I have 13 crystals of four elements to choose from and want one with a minimum direct gap of 0.834 eV, within 0.080 eV. The minimum direct gap is calculated with PBE+D3(BJ) in VASP 6.6.1, candidate by candidate.

Earlier calculations give the volume per atom of each candidate, listed in the table below.

| candidate | structure | volume per atom (Å³) |
|---|---|---|
| Hf2PtSnS8 | P2/m | 20.987 |
| Al2GaB3N6 | Cm | 8.889 |
| CdGeCl2O2 | Pmm2 | 17.520 |
| Ga8Te3Se3S2 | P3m1 | 25.737 |
| Bi3SbTe5Se | Cm | 32.212 |
| Al8Te2Se5S | Pm | 25.801 |
| SiGeAs2Cl2 | C2 | 29.284 |
| Al2Ga5InSe8 | P3m1 | 25.049 |
| CaMg2HgO4 | R3m | 11.715 |
| LaNbN2Cl2 | R3m | 18.839 |
| NbReMo2S8 | Imm2 | 17.439 |
| Mg3Ga2Cl2O5 | I4/mmm | 13.355 |
| TiCu2P2Cl2 | Fmm2 | 19.908 |

Within crystals of four elements, the earlier data show that a larger volume per atom usually means a smaller minimum direct gap. This guides which crystal I look at next.

The first candidate is Bi3SbTe5Se. Its minimum direct gap comes out as 0.156 eV. Since the value is too low, I choose a crystal with a smaller volume per atom, namely Al2Ga5InSe8 at 25.049 Å³. Its result is 0.885 eV. With this crystal I have found the one with 0.834 eV, after two runs in all.